# Searching crystals of space group C2/m that contain oxygen for a target minimum direct gap

The aim is to find, among 10 crystals of space group C2/m that contain oxygen, one whose minimum direct gap is 6.1 eV to within 0.1 eV. Each candidate is calculated in turn with r2SCAN, using GPAW.

Below is the mean nearest-neighbour distance of each candidate, as found in earlier calculations.

| candidate | mean nearest-neighbour distance (Å) |
|---|---|
| MgZn2SnO4 | 2.11 |
| ZrSi3O8 | 1.81 |
| Al2Sn2O7 | 1.81 |
| Hf2SiGeO8 | 1.87 |
| MgH4Cl2O2 | 1.37 |
| Li2CO3 | 1.55 |
| TiSi3O8 | 1.79 |
| ZrSi2GeO8 | 1.83 |
| HfSi3O8 | 1.81 |
| SiGe3O8 | 1.83 |

Among crystals of space group C2/m that contain oxygen, a larger mean nearest-neighbour distance has mostly gone with a smaller minimum direct gap in earlier results. We use that to guide the choice.

To start, we calculate Li2CO3 and get 5.5 eV. That is too low, so a crystal with a smaller mean nearest-neighbour distance is next: MgH4Cl2O2, whose mean nearest-neighbour distance is 1.37 Å. It gives 6.1 eV. This is the crystal we were looking for, so the search stops here.